Which of these 10 films that contain tellurium has an electron affinity of 4.17 eV, within 0.07 eV? We find out by calculating electron affinity for one candidate after another with PBEsol in Quantum ESPRESSO. From earlier calculations we already know the band gap for every candidate. The table lists them.

| candidate | crystal structure | film | band gap (eV) |
|---|---|---|---|
| Cd3HgTe3Se(11-20) | R3m | 6.8 Å | 1.2 |
| Mg2TeSe(11-20) | – | 9 Å, Se at the surface | 2.6 |
| Ca2Ge2Te3Se3(010) | Cm | 9.6 Å | 0.8 |
| MgCdTeS(11-20) | P3m1 | 6.5 Å | 2.0 |
| BaSrTe2(110) | – | 10 Å, Sr at the surface | 1.6 |
| Cd4HgTe5(100) | Imm2 | 9.2 Å | 1.2 |
| K4TeSe(11-20) | R-3m | 5.6 Å | 1.9 |
| BaTe(110) | – | 10 Å, Ba at the surface | 1.5 |
| ZnCd4Te5(11-20) | R3m | 6.8 Å | 1.5 |
| CdHgTeSe(11-20) | – | 9 Å, Se at the surface | 0.7 |

Earlier results for films that contain tellurium show that those with a larger band gap mostly have a smaller electron affinity. We can use that to guide the choice.

We begin with Cd4HgTe5(100) and get an electron affinity of 3.98 eV.

Since the result is below the target, we pick Ca2Ge2Te3Se3(010) with its smaller band gap of 0.8 eV. That gives 3.99 eV.

This is too low. A crystal with a smaller band gap is next. This is CdHgTeSe(11-20), with a band gap of 0.7 eV. It gives 4.63 eV.

If you put the results so far next to the rule that guided the search, the window for band gap is 0.7 eV to 0.8 eV. That's where the crystal we're after should be. The trouble is that none of the remaining candidates lands there. Our nearest result is for Ca2Ge2Te3Se3(010): 3.99 eV.